The density of crystals of three elements and the search for a wanted value

Among 14 crystals of three elements, the task is to identify a crystal whose density equals 9.46 g/cm³ within 0.30 g/cm³. Each candidate in turn is calculated with PBEsol in VASP 6.6.1.

Each candidate's mean atomic mass is known from the outset and is listed below.

| candidate | mean atomic mass (u) |
|---|---|
| Mg2Ni3N (R-3m) | 39.8 |
| SrSb2O6 (P-31m) | 47.5 |
| Cr4CN3 (Cmmm) | 32.8 |
| InAu3O2 (Pmma) | 123.0 |
| Si2P2O (Cmc2_1) | 26.8 |
| CrFeI4 (Cmmm) | 102.6 |
| Mg6BiAs3 (R-3m) | 58.0 |
| Nb3Al2W3 (R32) | 110.5 |
| Fe2P2O7 (C2/m) | 26.0 |
| AlAg2Pd (F-43m) | 87.3 |
| NiAgIr6 (P-6m2) | 165.0 |
| CaEuBi (I4/mmm) | 133.7 |
| CaGe4S5 (I4/mmm) | 49.1 |
| ScTiO3 (cubic perovskite) | 28.2 |

The choice was guided by a trend seen in earlier results for crystals of three elements, namely that a higher mean atomic mass mostly comes with a higher density.

Starting with Cr4CN3, the calculated density is 6.55 g/cm³. With the result too low, Mg6BiAs3 is chosen next for its higher mean atomic mass of 58.0 u. It gives 3.87 g/cm³. The calculation for Mg6BiAs3 departs from the expected trend and moves away from the target. This indicates that other factors besides the mean atomic mass play a part. The search continues with the remaining candidates. With the result too low, InAu3O2 is chosen next for its higher mean atomic mass of 123.0 u. It gives 10.96 g/cm³. A straight line through the last two results puts the target at a mean atomic mass of about 109.2 u. Of the remaining candidates, Nb3Al2W3 comes nearest, with 110.5 u, and it gives 11.44 g/cm³. Against the rule of thumb, Nb3Al2W3 lies further from the target than the previous candidate. Evidently the mean atomic mass is not all that counts, and further candidates are considered. Since the result lies above the target, the next candidate should have a lower mean atomic mass. This is AlAg2Pd, with 87.3 u, and its calculation gives 9.37 g/cm³. This crystal therefore meets the target of 9.46 g/cm³, and no further candidates need to be examined.